Finding a crystal with a chosen effective electron mass among crystals that contain scandium

Which of 13 crystals that contain scandium had an effective electron mass of 3.01 mₑ, within 0.08 mₑ? To find out, we calculated the effective electron mass of one candidate at a time, using r2SCAN in GPAW. We began by looking up the minimum direct gap of each candidate, which earlier calculations had already provided. These values are collected here.

```
candidate         structure  minimum direct gap (eV)
ScTaSn2O6             Fm-3m                     2.21
LuScTa2O8                P2                     4.61
BaScNbPbO6               R3                     3.25
LuScIn2N4                Cm                     1.72
ScAl2InN4              P4mm                     1.22
Mg2ScNbO6            P4/mmm                     2.51
ScGaO3                  R32                     4.58
Li2ScBiS4              C2/m                     2.09
Sc4HfSi2GeO14            Cm                     5.01
ScAlAs2               P-4m2                     1.66
Sc2TaNbO8                P2                     4.17
ScPtSb         half-Heusler                     1.11
LuScSi2O7              C2/c                     5.02
```

Our choice was guided by earlier results for crystals that contain scandium. In those, a larger minimum direct gap had mostly come with a larger effective electron mass.

Our first calculation was for ScTaSn2O6, which gave 0.27 mₑ. Too low. We moved to a crystal with a larger minimum direct gap and chose LuScSi2O7, at 5.02 eV. Its result was 2.97 mₑ. With 2.97 mₑ, LuScSi2O7 reached the target, so we stopped after two runs.